# Screening crystals of space group R-3m for a target minimum direct gap

We search 14 crystals of space group R-3m for a minimum direct gap of 1.974 eV, allowing 0.080 eV. The candidates are calculated one after another with TPSS, using VASP 6.6.1. The crystal structures were relaxed beforehand with PBEsol. Each candidate's mean atomic mass is already available, as the table shows.

```
candidate	mean atomic mass (u)
Al4C3	20.6
Na3Li2F5	17.8
Sr10As5Br4Cl	80.3
Cs4TaGaCl12	67.1
RbLaS2	72.1
Sc3InN4	38.2
YbPbSe2	134.5
CdPbSe2	119.4
YbPbTe2	158.9
YInN2	57.9
Y2ScAlN4	38.2
ScInN2	46.9
GeSnTe2	111.6
MgCdSe2	73.7
```

Earlier results for crystals of space group R-3m show that those with a higher mean atomic mass mostly have a smaller minimum direct gap. This guides the choice. The search starts with CdPbSe2, which gives 0.825 eV. To bring the value up, we pick a crystal whose mean atomic mass is lower: Sr10As5Br4Cl, at 80.3 u. The result is 1.548 eV. The linear estimate from the last two results is a mean atomic mass of about 57.3 u. Of the crystals left, YInN2, at 57.9 u, is nearest, and it gives 1.955 eV. Since this result lies within the tolerance, this crystal is the one sought.